The question is which biaxial strain in the (11-20) plane brings the volume per atom of AlP (wurtzite) to 19.68 Å³, within 0.05 Å³. Each run uses r2SCAN in GPAW. Available settings for runs: -3.6, -2.4, -1.2 and 0 %, and none in between.

A first calculation at 0 % yields 20.59 Å³.
So far the result is too high, and stretching a crystal usually gives it more volume. The search therefore moves to -2.4 %: 19.96 Å³.
A straight line through the last two runs reaches the target at about -3.5 %. The nearest available setting, -3.6 %, gives 19.67 Å³.
This is within tolerance of the target, 19.68 Å³, and the search ends after three runs.

Table of runs, in order of execution:

```
strain (%)  volume per atom (Å³)
0                          20.59
-2.4                       19.96
-3.6                       19.67
```